The aim is to find which of 10 crystals of three elements has a minimum direct gap of 2.467 eV within 0.100 eV. Calculations with MS2 in GPAW treat the candidates one after the other. The crystal structures come from a prior relaxation with PBEsol.

All candidates come with a known mean atomic mass, given in the following table.

```
candidate	mean atomic mass (u)
Ga2AsP (C2/m)	61
Si3GeC4 (P3m1)	26
PbZrO3 (cubic perovskite)	69
SrZrO3 (I4/mcm)	45
GaAlAs2 (P3m1)	62
KPbBr3 (cubic perovskite)	97
SnSiO4 (F-43m)	35
Mg2ZnO3 (I4/mmm)	27
LuScO3 (P3m1)	54
Ru2SiGe (P2_1)	76
```

The choice of candidates follows a trend seen in earlier results for crystals of three elements. In these, a higher mean atomic mass usually comes with a smaller minimum direct gap.

Si3GeC4 comes first, with a calculated minimum direct gap of 3.617 eV. Since the result is too high, the next candidate has a higher mean atomic mass. SrZrO3 (45 u) gives 4.168 eV. The result for SrZrO3 moves away from the target, against the rule of thumb, so the mean atomic mass is not all that counts. We continue the search. Since the result is too high, the next candidate has a higher mean atomic mass. PbZrO3 (69 u) gives 2.405 eV. We reach the target with PbZrO3, at 2.405 eV, after three runs in total.